The strain along [0001] under uniaxial stress is sought at which the transverse strain of TaN (P-62m) reaches 0.161 %, within 0.040 %. This is answered by calculations with PBEsol in VASP. The runs are limited to -1.6, -0.8, +0.8 and +1.6 %.

First, +1.6 % is tried. It gives -0.353 %. -0.8 % is chosen next. The reason is that the current value is too low and a crystal that is stretched in one direction usually shrinks across it. The run at -0.8 % gives 0.177 %. This meets the target: 0.177 % at -0.8 %. The total is two runs. If the runs are interpolated, 0.161 % is reached at about -0.728 %.